### Finding a crystal with the wanted Fermi velocity among crystals that contain bromine

We search 9 crystals that contain bromine for one with a Fermi velocity of 5.336 ×10⁵ m/s, within 0.100 ×10⁵ m/s, and calculate each candidate in turn with PBEsol in Quantum ESPRESSO 7.5.

For each candidate we already know the mean atomic mass, as listed below.

```
candidate          mean atomic mass (u)
FeNiSbBr (P3m1)                    79.1
AuSbAsBr (R3m)                    118.4
NiAgPBr (R3m)                      69.4
Ni2BrN (P-4m2)                     52.8
CoBr3 (ReO3 type)                  74.7
Cu2BrN (C2)                        55.3
Cd2AsBr (P-6m2)                    94.9
AuBr (Cmcm)                       138.4
Ni2SbBr (P-6m2)                    79.8
```

The choice of candidates follows earlier results for crystals that contain bromine, in which those with a higher mean atomic mass mostly show a higher Fermi velocity. Our first calculation, for Cd2AsBr, yields 4.588 ×10⁵ m/s. Too low, so we pick AuSbAsBr, with a higher mean atomic mass of 118.4 u, and get 5.303 ×10⁵ m/s. This crystal meets the target of 5.336 ×10⁵ m/s, so the search ends after two runs.